### Young's modulus among crystals that contain titanium

The search looks among 12 crystals that contain titanium for one with a Young's modulus of 106.78 GPa ± 10.00 GPa. Candidates are calculated one by one with PET-OMAD-S in UPET 0.3.1. The table below lists the formation energy of every candidate, taken from earlier calculations.

| candidate | structure | formation energy (eV/atom) |
|---|---|---|
| TiTaAg2 | P-6m2 | 0.1830 |
| ZrTiMoN3 | I4mm | -1.3743 |
| TiNb2N3 | Cmcm | -1.5275 |
| ZrTiSi2Ge2 | C2 | -0.5804 |
| Ti3AlC | Pm-3m | -0.6443 |
| HfTiGe2 | Pmma | -0.5266 |
| TiSn3Te3SeS4 | Cm | -0.4681 |
| LuTiRu2 | Heusler | -0.4815 |
| NaTi2PC | P4mm | -0.4167 |
| TiPtSiGe | P2_1 | -0.5918 |
| Zr2HfTi3N6 | C2/m | -1.9052 |
| TiNbAl4 | Amm2 | -0.3493 |

Within crystals that contain titanium, earlier results link a higher formation energy to a lower Young's modulus in most cases. Candidates are chosen with this in mind.

The search begins with TiNbAl4, which gives 175.07 GPa. The result exceeds the target. Moving to a higher formation energy, we take TiTaAg2 (0.1830 eV/atom), which gives 108.44 GPa. With this result the crystal in question is found, after two runs.